We determine, with PBEsol in VASP 6.6.1, the strain along [001] under uniaxial stress at which SnSe2O6 (Pa-3) attains a transverse strain of -0.281 % to within 0.060 %. The accessible settings are restricted to -1.5, -0.75, +0.75 and +1.5 %.

The run at -0.75 % returns 0.299 %. The result so far is too high. Given that a crystal that is stretched in one direction usually shrinks across it, +1.5 % is run next and yields -0.570 %.

The last two results, joined by a straight line, meet the target near +0.75 %. At +0.75 %, the closest available setting, the value is -0.294 %. With this result within tolerance, the search for -0.281 % ends.